For Na2Se (antifluorite), the question is which biaxial strain in the (110) plane gives a mean nearest-neighbour distance of 2.8881 Å, with a tolerance of 0.0030 Å. The runs use PBEsol in Quantum ESPRESSO. Calculations are available only at -2, -1, 0, +1 and +2 %.

A first run at 0 % yields 2.9361 Å.

The value found up to this point is too high. Stretching a crystal usually moves its atoms apart, so the search moves to -2 %, where the result is 2.8889 Å. Since the value is now within the tolerance, no further runs are needed. The search took two runs in all.